Density of TiAlCoAg (P4mm) as a function of biaxial strain in the (001) plane

The aim is the biaxial strain in the (001) plane giving TiAlCoAg (P4mm) a density of 7.172 g/cm³, within 0.010 g/cm³, found by WC calculations in GPAW. Results are available solely for -3.6, -2.4, -1.2 and 0 %.

At 0 % the result is 7.109 g/cm³. The result is too low, and because stretching a crystal usually lowers its density, the correction points toward −2.4 %. The run there gives 7.191 g/cm³. As −2.4 % and 0 % bracket the target, the intermediate setting −1.2 % is chosen, with 7.143 g/cm³. Neither −2.4 % nor −1.2 %, adjacent among the available settings, gives a result within the tolerance of the target value, although the target of 7.172 g/cm³ lies between them. The best available is −2.4 %, at 7.191 g/cm³. The straight line joining the two results meets the target at about −1.9 %.